**Finding a target band gap within crystals of space group C2/c**

Task: among 11 crystals of space group C2/c, find one with a band gap of 7.65 eV, within 0.20 eV. The band gap is calculated one candidate at a time with HSE06@PBE in GPAW 26.7.0. These calculations used structures already relaxed with PBEsol.

Candidates with their known mean atomic mass:

| candidate | mean atomic mass (u) |
|---|---|
| Na3ClF2 | 23.7 |
| SrAl4O7 | 25.6 |
| Ge2SnO6 | 40.0 |
| SrTe2C2N2 | 56.4 |
| CsGaTe2 | 114.5 |
| ZnGeO3 | 37.2 |
| Ba2TeO5 | 60.3 |
| Al2SiO5 | 20.3 |
| Y2InN3 | 55.8 |
| LiTaGeO5 | 42.6 |
| Na3BS3 | 25.1 |

Among crystals of space group C2/c, those with a higher mean atomic mass mostly have a smaller band gap, according to earlier results. The choice follows that.

First up: Y2InN3. Result: 2.43 eV.

To bring the value up, the next candidate has a lower mean atomic mass: Al2SiO5 (20.3 u). It returns 7.78 eV.

Al2SiO5 meets the target with 7.78 eV, after two runs.